For Mn2Fe3Ni7 (Fmmm), find the share of Ni replaced by Ag at which the lattice parameter c comes to 15.7085 Å within 0.0100 Å. Each run is a calculation with r2SCAN in the unnamed plane-wave code. The setting must be one of 0, 4.76, 7.14 and 14.29 %, as no other runs are possible.

Run one is made at 14.29 % and gives 15.9332 Å. At the outermost setting the value was already too high. The remaining settings therefore all lie on one side, and 4.76 % comes next, giving 15.7114 Å. That result is close enough to the target of 15.7085 Å, and the search stops after two runs.